Which of these 9 crystals of three elements has an effective electron mass of 0.365 mₑ, to within 0.020 mₑ? We find out by calculating candidates one after another with PBE+U in the unnamed plane-wave code.

We already have the minimum direct gap of every candidate from earlier calculations. The table sums it up.

| candidate | minimum direct gap (eV) |
|---|---|
| HfGeO4 (P-4m2) | 1.030 |
| HfGeO4 (F-43m) | 4.459 |
| TiSiO4 (F-43m) | 4.333 |
| Mg7ZnSe8 (Cmmm) | 1.244 |
| SiGeO4 (F-43m) | 4.039 |
| SnSiO4 (F-43m) | 2.791 |
| HfGeO4 (P-42_1m) | 2.279 |
| ZrSiO4 (F-43m) | 4.893 |
| HfGeO4 (Cmmm) | 1.500 |

For crystals of three elements, earlier results point to a trend: the minimum direct gap and the effective electron mass mostly rise together. So a larger minimum direct gap suggests a larger effective electron mass, and we pick accordingly.

1. We start with SnSiO4. Its effective electron mass is 0.473 mₑ.
2. The result is above target, so a smaller minimum direct gap is called for. HfGeO4 (P-42_1m) has 2.279 eV and comes out at 0.388 mₑ.
3. Since the value is too high, we try HfGeO4 (Cmmm), which has a smaller minimum direct gap of 1.500 eV. Result: 0.324 mₑ.

Summary of where the search ended: after three runs, the results and the guiding rule point to a minimum direct gap between 1.500 eV and 2.279 eV. None of the candidates we have not yet tried sits in that window. For reference, the nearest value we found was 0.388 mₑ, for HfGeO4 (P-42_1m).